Using UPET and PET-OMat-S, the mean nearest-neighbour distance is calculated for candidates from a set of 12 crystals that contain strontium, one at a time, until a value within 0.040 Å of 2.778 Å is found.

For guidance, the previously known mean atomic mass of each candidate is listed.

```
candidate   structure  mean atomic mass (u)
SrLi2Ga          R-3m                    43
CsSrBr3          Pnma                    92
SrScB4C4         P4/m                    22
Sr2AgAuBi2      P-6m2                   150
SrLi4Se2I2     P4/mmm                    59
SrAlSnH          P3m1                    59
SrBiSbO6         P312                    57
SrTiBePb2      P4/nmm                   112
Sr2TiIrS6        I4/m                    61
SrNi2As2       I4/mmm                    71
Sr3As4           Fdd2                    80
Sr2HfMnO6      P4/mmm                    50
```

In earlier results for crystals that contain strontium, crystals with a higher mean atomic mass mostly also had a larger mean nearest-neighbour distance, and this is used to direct the search. The search begins with SrBiSbO6, which gives 2.103 Å. To raise the result, SrTiBePb2 is chosen, whose mean atomic mass is higher (112 u). Its value is 2.861 Å. The two most recent results, on a straight line, reach the target at a mean atomic mass of approximately 106 u. Calculated next: CsSrBr3 (92 u), with 3.185 Å. The result for CsSrBr3 moved away from the target, contrary to the rule of thumb. Mean atomic mass therefore does not determine the outcome alone. The search continues. Since the value exceeds the target, the search moves to a lower mean atomic mass. Sr2TiIrS6, at 61 u, gives 2.512 Å. Joining the last two results by a straight line gives a mean atomic mass of about 73 u for the target. The closest candidate left is SrNi2As2, at 71 u, which yields 2.557 Å. Since the value falls short of the target, the search moves to a higher mean atomic mass. Sr3As4, at 80 u, gives 2.802 Å. This crystal is the one sought, and the search ends.